The ionisation energy of 13 films that contain selenium is to be calculated with r2SCAN in VASP, one candidate at a time, until one meets 4.696 eV within 0.070 eV. All structures had previously been relaxed with PBEsol, a different method from the one used for the properties. The band gap of each candidate is known from earlier calculations and is listed in the following table.

| candidate | crystal structure | film | band gap (eV) |
|---|---|---|---|
| Pb5Te3Se2(010) | C2/m | 12.6 Å | 1.19 |
| GeSb2Se4(11-20) | R-3m | 3.9 Å | 1.48 |
| SnPbTeSe(11-20) | R3m | 4.4 Å | 1.29 |
| Pb4SeS3(10-10) | R-3m | 3.6 Å | 0.95 |
| SnPbSe2(11-20) | R-3m | 8.5 Å | 1.01 |
| K3Se2Cl3O7(010) | – | 8 Å, Se at the surface | 2.70 |
| Pb2SeS(100) | P4/nmm | 6.4 Å | 0.68 |
| Mg5SeS4(11-20) | R3m | 6.0 Å | 3.48 |
| Pb4Te2SeS(010) | C2/m | 4.4 Å | 1.62 |
| Sn2Sb2Te4Se(010) | Cm | 6.1 Å | 0.58 |
| MgCd4Te3Se2(100) | I-4m2 | 4.5 Å | 2.25 |
| LaBiSe2O(101) | P4/nmm | 7.9 Å | 0.27 |
| Cd2HgTe2Se(11-20) | P3m1 | 9.0 Å | 1.47 |

Previous results for films that contain selenium suggest that their ionisation energy mostly rises with the band gap, being higher where the band gap is larger. This relation guided which candidates were tried.

For the first candidate, K3Se2Cl3O7(010), the calculation gives 6.029 eV. The result is above the target, so Pb4SeS3(10-10), with a smaller band gap of 0.95 eV, is calculated next and gives 4.582 eV. A straight line through the last two results puts the target at a band gap of about 1.09 eV. Of the remaining candidates, SnPbSe2(11-20) comes closest (1.01 eV), and it gives 4.655 eV. That places it within the tolerance, and the search concludes after three runs.